Goal for In2CuSn (C2/m): find the pressure at which its change in volume per atom reaches −0.836 %, within 0.100 %. We calculate this with PBEsol in GPAW 26.7.0. The available settings are limited to 0.5, 1, 1.5 and 2 GPa, and the answer must be sought among these.

Starting point 1 GPa, result −1.596 %. That falls short, but one run isn't enough to pick a direction. At 1.5 GPa we get −2.335 %. From a straight line through the two latest results, the target should be near 0.49 GPa. At 0.5 GPa, the closest option, the result is −0.809 %. Close enough to −0.836 %, so we're done.